### Adjustment of the maximum zone-centre phonon frequency without LO shift of Si2Ge (Imm2) by variation of pressure

The target is a maximum zone-centre phonon frequency without LO shift of 486 cm⁻¹ ± 1 cm⁻¹ for Si2Ge (Imm2). The pressure is varied, and each setting is evaluated with PBEsol in GPAW 26.7.0. Of all conceivable settings, runs are possible only at 0, 0.5, 1 and 2 GPa.

The first setting tested was 2 GPa, giving 492 cm⁻¹. A value that was too high was obtained with the first run, which used an extreme setting. Settings on one side only are left to be tried. 1 GPa was run next and yielded 486 cm⁻¹. This lies within the tolerance, and the search was completed.